Which of 9 crystals that contain calcium has a Debye temperature of 462.90 K, to within 10.00 K? We calculate the Debye temperature for one candidate at a time, using MACE-MPA-0 in MACE. Earlier calculations provide the following values of the mean nearest-neighbour distance for the candidates.

```json
[
  {"candidate": "Ca3In3CdPb", "structure": "R-3m", "mean nearest-neighbour distance (Å)": 3.357},
  {"candidate": "Ca2HfGeO6", "structure": "Fm-3m", "mean nearest-neighbour distance (Å)": 2.083},
  {"candidate": "SrCaHf2O6", "structure": "P4/mmm", "mean nearest-neighbour distance (Å)": 2.231},
  {"candidate": "SrCaPt3O8", "structure": "R3m", "mean nearest-neighbour distance (Å)": 2.100},
  {"candidate": "CaHfO2", "structure": "R3m", "mean nearest-neighbour distance (Å)": 2.117},
  {"candidate": "SrCaAu4O8", "structure": "I-4", "mean nearest-neighbour distance (Å)": 2.111},
  {"candidate": "CaZrSeO2", "structure": "P4/mmm", "mean nearest-neighbour distance (Å)": 2.387},
  {"candidate": "CaGeO3", "structure": "cubic perovskite", "mean nearest-neighbour distance (Å)": 2.050},
  {"candidate": "Ca2LiTl", "structure": "Heusler", "mean nearest-neighbour distance (Å)": 3.348}
]
```

A helpful pattern from earlier results on crystals that contain calcium is that a larger mean nearest-neighbour distance usually comes with a lower Debye temperature. We follow it when choosing.

We start with Ca2LiTl, whose Debye temperature comes out as 220.21 K.

We are below the target, so we go to CaZrSeO2, whose mean nearest-neighbour distance is smaller at 2.387 Å. This gives 420.65 K.

Using a linear estimate from the last two results, the target should lie at a mean nearest-neighbour distance of about 2.184 Å. The nearest candidate left is SrCaHf2O6, at 2.231 Å, which gives 494.55 K.

It is worth pausing to see why we stop here. The guiding rule, together with what we have calculated, tells us that mean nearest-neighbour distance ought to lie between 2.231 Å and 2.387 Å. When we check the remaining candidates, none of them does. The best result we obtained was for SrCaHf2O6, at 494.55 K, after three runs in all.